Tuning the mean nearest-neighbour distance of Na5LiF6 (C2/m) by strain along [100] under uniaxial stress

Na5LiF6 (C2/m), mean nearest-neighbour distance. Want 2.227 Å, within 0.001 Å. Will scan strain along [100] under uniaxial stress. PBEsol calculations in SIESTA. Settings are limited to -1.5, -1, -0.5 and 0 %. Other values cannot be run.

Initial setting 0 %. Got 2.234 Å. The result is too high. From physics, stretching a crystal usually moves its atoms apart. So the search goes to -1 %. It gives 2.227 Å. This is within the tolerance of the target. The search ends.